The aim is to find the biaxial strain in the (001) plane at which the in-plane stress of ScRu (CsCl type) reaches 2.5 GPa, within 0.4 GPa. This is determined by a series of PBEsol calculations in Quantum ESPRESSO. Within this study, a crystal can be evaluated at -1.5, -0.75, +0.75 and +1.5 % only.

At −0.75 %, the initial calculation yields −2.2 GPa. So far the value is too low. It is known that more stretching needs more tensile stress. The search therefore moves to +1.5 %, and the result is 4.2 GPa. Drawing a straight line through the two most recent points, one expects the target at roughly +0.90 %. The run at +0.75 %, the nearest available setting, gives 2.2 GPa. The target is reached at +0.75 %, where the calculated value is 2.2 GPa.